Here the target is a substitution energy of 4.2 eV, within 0.2 eV. There are 13 point defects in crystals that contain silicon to choose from. We work through them one at a time with r2SCAN in VASP. Earlier calculations give the change in volume per atom of each candidate. They are listed below.

| candidate | crystal structure | defect | change in volume (%) |
|---|---|---|---|
| Si4GeC | P3m1 | P-doped, cell of 24 atoms | -0.43 |
| Si2GeSn | Pmm2 | Al-doped, cell of 24 atoms | 0.70 |
| Si2GeN4 | Imma | S-doped, cell of 28 atoms | 5.25 |
| Si3N4 | P6_3/m | Ga-doped, cell of 28 atoms | 2.34 |
| LaPt3Si | P4mm | Ga-doped, cell of 30 atoms | 0.60 |
| NiSi | Pmmn | Al-doped, cell of 32 atoms | 0.28 |
| Zn3Si2GeN6 | P31m | Al-doped, cell of 36 atoms | 0.31 |
| CdSiAs2 | I-42d | Al-doped, cell of 32 atoms | -0.80 |
| Si7Sn | I-42m | Ga-doped, cell of 32 atoms | -1.36 |
| CdSiP2 | I-42d | Ga-doped, cell of 32 atoms | 0.86 |
| MgSiAs2 | I-42d | S-doped, cell of 32 atoms | -0.44 |
| Si3Ge2C | P3m1 | Sb-doped, cell of 24 atoms | 2.69 |
| NiSi3P4 | I-42m | As-doped, cell of 32 atoms | 0.79 |

In point defects in crystals that contain silicon, change in volume per atom and substitution energy mostly move together. Those with a larger change in volume per atom tend to have a higher substitution energy. We choose with this in mind.

We begin with Ga-doped LaPt3Si. It gives 0.7 eV.

The value falls short. We choose S-doped Si2GeN4 next, since its change in volume per atom, 5.25 %, is larger. It gives 4.3 eV.

This is the crystal we were looking for.